## Adjusting share of Se replaced by S to reach a target lattice parameter a in Zn3CdTeSe3 (Pmm2)

We want the share of Se replaced by S at which Zn3CdTeSe3 (Pmm2) has a lattice parameter a of 4.21 Å, with a tolerance of 0.01 Å. Each run is a PBE calculation in VASP. The available settings are 0, 33.3, 66.7, 83.3 and 100 %. Values between them cannot be run.

The first run, at 66.7 %, gives 4.10 Å.

The result is too low, and one point does not give a direction. A second run at 0 % gives 4.21 Å.

This is within the tolerance, so the search ends.